It is to be determined at which share of In replaced by Al the shear modulus of In2AsP (Pmn2_1) reaches 39 GPa, within 1 GPa. This is answered by calculations with PET-OMat-S in UPET. Runs are restricted to the settings 0, 25, 50, 75 and 100 %.

At 0 %, a value of 28 GPa is obtained in the first run.
Because the first run was placed at the end of the available range and its value was too low, the search is restricted to the settings on one side. The next run uses 50 %, and 35 GPa is obtained.
The last two runs are joined by a straight line, which meets the target at roughly 79 %. A run at 75 %, the nearest available setting, yields 39 GPa.
The search therefore ends, the target of 39 GPa having been reached within the tolerance after three runs.